**Finding a crystal with a target mean nearest-neighbour distance among crystals of space group R-3m**

We look for a crystal among 14 crystals of space group R-3m with a mean nearest-neighbour distance of 2.7158 Å, to within 0.0400 Å. Each candidate is calculated separately, using PET-OMat-S in UPET. We already have the mean atomic mass for all candidates, as listed here.

| candidate | mean atomic mass (u) |
|---|---|
| Y2CN | 51.0 |
| EuPbTe2 | 153.6 |
| NiMo | 77.3 |
| CaMg | 32.2 |
| Fe4Rh | 65.3 |
| YNbC2 | 51.5 |
| FeCoNi6 | 58.4 |
| Al2PN | 24.7 |
| TiAl2Co | 40.2 |
| AlRu | 64.0 |
| ZrHfO4 | 55.6 |
| Sr4Se3S | 77.4 |
| NaSbTe2 | 100.0 |
| Pb5Se3S2 | 133.7 |

In earlier results for crystals of space group R-3m, the mean nearest-neighbour distance has mostly been larger where the mean atomic mass is higher, so the mean atomic mass serves as a guide for picking candidates.

1. The first candidate is EuPbTe2, and its mean nearest-neighbour distance comes out as 3.2934 Å.
2. Since the value is too high, we pick NaSbTe2, whose mean atomic mass is lower at 100.0 u. The calculation gives 3.1479 Å.
3. That is too high, so the next candidate has a lower mean atomic mass: ZrHfO4, with 55.6 u. It gives 2.1987 Å.
4. A straight line through the last two results puts the target at a mean atomic mass of about 79.8 u. Of the candidates left, Sr4Se3S comes nearest (77.4 u), and it gives 3.1128 Å.
5. A linear estimate based on the last two results points to a mean atomic mass of about 67.9 u. The nearest candidate still available is Fe4Rh, with 65.3 u. It gives 2.4701 Å.
6. Too low, so we choose a higher mean atomic mass. The next candidate is NiMo (77.3 u), which gives 2.6658 Å.

The search ends here without a match. Judging from the results so far and the rule that guided the search, the crystal we want should have a mean atomic mass between 77.3 u and 77.4 u, but none of the untried candidates falls in that range. The closest result was that of NiMo, at 2.6658 Å.